Target mean nearest-neighbour distance 2.43 Å, tolerance 0.02 Å, among 12 crystals of space group I4/mmm that contain nickel. Calculations one candidate at a time, CHGNet 0.3.0 in the chgnet package. Candidates with their known mean atomic mass:

| candidate | mean atomic mass (u) |
|---|---|
| Nd2NiO4 | 58.7 |
| CoNi2Sn6 | 98.7 |
| Ni | 58.7 |
| La2NiO4 | 57.2 |
| FeNi3 | 58.0 |
| La4Ni3O8 | 57.3 |
| YNi2B2C | 40.0 |
| LaNi2Ge2 | 80.3 |
| CoNi2Si6 | 38.3 |
| VNi3 | 56.8 |
| Co2NiMo2 | 73.7 |
| ErNi2Si2 | 68.2 |

Earlier results for crystals of space group I4/mmm that contain nickel show that a higher mean atomic mass mostly goes with a larger mean nearest-neighbour distance. This guides the choice of the next candidate. For Nd2NiO4, calculated first, the result is 2.12 Å. Since the value is below the target, LaNi2Ge2 follows, with its higher mean atomic mass of 80.3 u. It gives 2.57 Å. From a linear estimate the target lies at a mean atomic mass of about 73.6 u. Co2NiMo2, with 73.7 u, comes nearest of those left and gives 2.51 Å. A straight line through the last two results puts the target at a mean atomic mass of about 64.9 u. Nearest among those left: ErNi2Si2 (68.2 u), giving 2.44 Å. This crystal meets the target within tolerance, found after four runs. End of search.